We are looking for a minimum direct gap of 6.27 eV, within 0.20 eV, among 10 crystals of space group Imma. The minimum direct gap is calculated for one crystal at a time, with PBE0@PBE in GPAW. Keep in mind that the geometries come from an earlier relaxation with PBE.

To guide the choice, we use the mean atomic mass, which is known for all candidates:

| candidate | mean atomic mass (u) |
|---|---|
| MgAl2O4 | 20.3 |
| HfSnS4 | 70.9 |
| LaAlO3 | 42.8 |
| Ge2SnN4 | 45.7 |
| CaBi2O4 | 74.6 |
| Zr2SnN4 | 51.0 |
| SrHfO3 | 62.8 |
| SrPbO3 | 68.6 |
| SrZrO3 | 45.4 |
| Hf2SnN4 | 76.0 |

Among crystals of space group Imma, a higher mean atomic mass has mostly gone with a smaller minimum direct gap in earlier results, which tells us where to look.

First up is Zr2SnN4, with a result of 3.36 eV.

This is too low, so a crystal with a lower mean atomic mass is chosen next: MgAl2O4, with a mean atomic mass of 20.3 u. It gives 7.06 eV.

Since the result exceeds the target, the next candidate has a higher mean atomic mass. This is LaAlO3 (42.8 u), which gives 6.37 eV.

The result is close enough, so the search can stop here with this crystal.